Among 10 crystals that contain nitrogen, I wanted one with a Debye temperature of 399.98 K, to within 20.00 K. The Debye temperature was calculated with PET-MAD-S 1.6+D3(BJ) in UPET 0.3.1 for one candidate at a time.

This table gives the mean atomic mass of each candidate, known before the search.

| candidate | mean atomic mass (u) |
|---|---|
| HfNF (half-Heusler) | 70.50 |
| Si3Ge3N8 (R3) | 29.59 |
| Sc3Al4InN8 (R-3m) | 29.35 |
| GaIn4N5 (R3m) | 59.90 |
| Zr3Si3N8 (R-3m) | 33.57 |
| Hf3Ge3N8 (C2) | 61.82 |
| Zn3Si2GeN6 (P31m) | 34.08 |
| Mg2GeSnN4 (Pc) | 37.00 |
| Al3GaB2N6 (P1) | 21.36 |
| ScGaInN3 (P3m1) | 45.25 |

For crystals that contain nitrogen, earlier results point to a pattern: a higher mean atomic mass usually comes with a lower Debye temperature. That is what I went by here.

The first candidate is Zr3Si3N8, and its Debye temperature comes out as 603.15 K. To bring the value down I chose ScGaInN3, with a higher mean atomic mass (45.25 u). It gives 599.33 K. Since the result is above the target, I picked GaIn4N5, with a higher mean atomic mass of 59.90 u. Its result is 397.28 K. This is the crystal I was looking for, so the search ends here.